### Adjusting biaxial strain in the (0001) plane to reach a target effective electron mass in AlBN2 (P3m1)

The question is: what biaxial strain in the (0001) plane brings the effective electron mass of AlBN2 (P3m1) to 0.898 mₑ, to within 0.005 mₑ? The calculations use r2SCAN in the unnamed code. Only the following settings can be used in a run: -3, -1.5, 0 and +1.5 %.

At 0 %, the first run gives 0.916 mₑ. The value is above the target. With only one run we cannot tell which way to move, so we try +1.5 %. The result is 0.897 mₑ. The value is close enough to the target of 0.898 mₑ, so no further run is needed.